The aim is to find the biaxial strain in the (001) plane at which GaAs (zinc blende) has a mean nearest-neighbour distance of 2.4356 Å, to within 0.0010 Å. Calculations use bond-order in LAMMPS. We can run the calculation at -3, -2, -1 and 0 %, but not at any other setting.

At 0 %, the first result is 2.4526 Å. So far the result is too high. It is known that stretching a crystal usually moves its atoms apart. This points to -2 % as the next setting, which yields 2.4353 Å.

With this, the target is met and the search is complete. By interpolation, the setting for exactly 2.4356 Å lies near -1.97 %.